The in-plane stress of CuAg7O4 (R-3m) depends on the biaxial strain in the (10-10) plane. Runs with CHGNet 0.3.0 in the chgnet package are used to find where it comes to 0.433 GPa, within 0.030 GPa. Runs can only be done at -2, -1, +1 and +2 %. Nothing in between is available.

A first run at −2 % gives a value of −0.257 GPa. So far the result is too low. It is known that more stretching needs more tensile stress. This points to +1 % as the next setting, and it gives 0.221 GPa.

From a linear estimate through the last two points, the target lies near +2.3 %. The closest available setting, +2 %, yields 0.424 GPa. The target of 0.433 GPa is met within the tolerance, and the search finishes after three runs.